Goal: a lattice parameter c of 5.228 Å for HfTi2NbN4 (P2/m), within 0.004 Å, by choice of pressure. The runs are done with PBEsol in VASP 6.6.1. The calculations can be set up for the following settings and no others: 0, 4, 8, 12 and 16 GPa.

We start at 0 GPa and obtain 5.308 Å. So far the result is too high. We know that pressure usually shortens the lattice parameters. This points to 4 GPa as the next setting, which gives 5.286 Å.

Fitting a straight line to the last two results puts the target near 14.5 GPa. The run at 16 GPa, the nearest setting, gives 5.227 Å. This meets the target of 5.228 Å within the tolerance, and the search stops.